**Screening crystals that contain phosphorus for a given longitudinal speed of sound**

Aim: among 12 crystals that contain phosphorus, find one with a longitudinal speed of sound of 3.58 km/s (tolerance 0.10 km/s). Each candidate is calculated in turn with SevenNet-0, using SevenNet.

Mean nearest-neighbour distance for each candidate, from earlier calculations:

```
candidate    structure  mean nearest-neighbour distance (Å)
In5As4P            I-4                                2.629
In2SbP             R3m                                2.653
Ga7As2P5           R3m                                2.387
GaIn2As2P         P3m1                                2.529
Al5As3P2           R3m                                2.416
LaYCo4P4          C2/m                                2.389
Cu2PF            P-4m2                                2.164
AlGaPt10P2        Pmmm                                2.545
Al3GaAs2P2          Pm                                2.403
SrLi2MgP2O8        P-3                                1.738
Mg3AsP            Cmme                                2.631
Ga3InSb2P2         R3m                                2.496
```

Guide for the search: among crystals that contain phosphorus, the mean nearest-neighbour distance and the longitudinal speed of sound have mostly moved in opposite directions in earlier results, a larger mean nearest-neighbour distance going with a lower longitudinal speed of sound.

Run 1: GaIn2As2P, with a longitudinal speed of sound of 3.96 km/s.

That is above the target. Moved to a larger mean nearest-neighbour distance with In5As4P, at 2.629 Å. Result: 3.63 km/s.

This is the crystal sought (target 3.58 km/s). Search stopped after two runs.